For BaTiO3 (R3m), the strain along [0001] under uniaxial stress was sought at which the minimum direct gap equalled 4.33 eV to within 0.02 eV. The minimum direct gap was calculated with HSE06 using VASP 6.6.1. The atomic positions and cell shapes were taken from an earlier relaxation with PBE. No settings other than -2, -1, 0, +1 and +2 % could be used for the runs.

Starting at 0 %, the calculation gave a value of 4.49 eV. The result exceeded the target. With only one run, the direction of change was not yet known, so a further run was made at -1 %, which gave 4.38 eV.

The last step had gone in the right direction but not far enough, so the next run was made further on, at -2 %. It gave 4.27 eV. The target of 4.33 eV lay between the results for the neighbouring settings -2 % and -1 %, but neither came within the tolerance. The closer of the two was -1 %, with 4.38 eV. A straight-line interpolation between the two results placed the target at about -1.5 %.

The runs described above are listed below in the order in which they were made.

| strain (%) | minimum direct gap (eV) |
|---|---|
| 0 | 4.49 |
| -1 | 4.38 |
| -2 | 4.27 |